### Finding the right maximum zone-centre phonon frequency without LO shift among crystals of space group P3m1

Which of 13 crystals of space group P3m1 has a maximum zone-centre phonon frequency without LO shift of 387.74 cm⁻¹, within 10.00 cm⁻¹? We calculate the maximum zone-centre phonon frequency without LO shift with PET-OMat-S+D3(BJ) in UPET, one candidate at a time.

From earlier calculations, each candidate has a known volume per atom. The table collects them.

| candidate | volume per atom (Å³) |
|---|---|
| Hg2SeS | 27.70 |
| NaLi5Bi2 | 21.14 |
| ZnPbTe2 | 35.59 |
| Ga8Se5S3 | 23.30 |
| Zn2BeSeS2 | 18.62 |
| In2TeSe | 32.16 |
| Zr4Se3S5 | 22.78 |
| Ca2BiI | 38.97 |
| Al2Ga4As3P3 | 21.52 |
| Mg3Te2Se | 30.50 |
| Ga5InAs6 | 23.87 |
| GaInP2 | 22.85 |
| Ga4In4Se5S3 | 25.73 |

We can lean on earlier results for crystals of space group P3m1. In those, crystals with a larger volume per atom mostly had a lower maximum zone-centre phonon frequency without LO shift. The choice follows this trend.

We start with In2TeSe. The result is 207.83 cm⁻¹. That is too low. So next we pick a crystal with a smaller volume per atom: NaLi5Bi2, at 21.14 Å³. It gives 382.64 cm⁻¹. The search is over after two runs: this crystal is the one we were looking for.